## Matching a target band gap within a set of crystals that contain nitrogen

Here the search is over 10 crystals that contain nitrogen for a band gap of 1.3 eV, allowing 0.1 eV. The calculations are done one at a time with HSE06 in VASP. All structures used here come from an earlier relaxation with rev-vdW-DF2. For each candidate, the known mean atomic mass is given in the following table.

| candidate | structure | mean atomic mass (u) |
|---|---|---|
| AlBN2 | P3m1 | 16 |
| Al3B5N8 | Pm | 15 |
| AgBiNF | P3m1 | 87 |
| CuBiNF | P3m1 | 76 |
| AlGaBN3 | P3m1 | 25 |
| B2SbN | P-6m2 | 39 |
| AuBiNF | P3m1 | 110 |
| InB7N8 | Cmm2 | 19 |
| AlBSbN | P3m1 | 43 |
| ScB2N3 | P6_3/mcm | 18 |

For crystals that contain nitrogen, earlier results show that those with a higher mean atomic mass mostly have a smaller band gap. That helps decide which candidate to try next.

1. I started with ScB2N3, whose band gap comes out as 2.1 eV.
2. This is too high. Going to a higher mean atomic mass leads to B2SbN, at 39 u, which gives 0.0 eV.
3. A linear estimate based on the last two results points to a mean atomic mass of around 26 u. I took AlGaBN3, whose mean atomic mass of 25 u is closest, and got 1.3 eV.

So AlGaBN3 is the answer, with 1.3 eV. In total this needed three runs.